Target band gap for Ba2TeO (P3m1): search over pressure

Goal: a band gap of 1.340 eV for Ba2TeO (P3m1), within 0.020 eV, by varying the pressure. All runs use r2SCAN in VASP. Crystal structures come from a prior relaxation with PBE. Runs are possible only at 0, 1.5, 3 and 4.5 GPa.

Starting at 4.5 GPa, the result is 1.228 eV. The value from the first run, made at an end of the range, is too low. The settings left all lie on one side. The next run uses 3 GPa and yields 1.339 eV. This meets the target 1.340 eV within the tolerance. The search ends here, after two runs.